Re (hcp): pressure required for a specified lattice parameter c

The lattice parameter c of Re (hcp) depends on the pressure, and PET-OMAD-S runs in UPET 0.3.1 are used to find where it reaches 4.4181 Å, within 0.0030 Å. The workflow accepts 0, 5, 10 and 15 GPa as settings and no others.

The initial run is made at 0 GPa and gives 4.4423 Å.

It is known that pressure usually shortens the lattice parameters. As the value so far is too high, 10 GPa is the appropriate next setting. It yields 4.4032 Å.

The last two runs define a straight line that meets the target at about 6.2 GPa. The nearest possible setting, 5 GPa, yields 4.4195 Å.

The target of 4.4181 Å is met within the tolerance after three runs.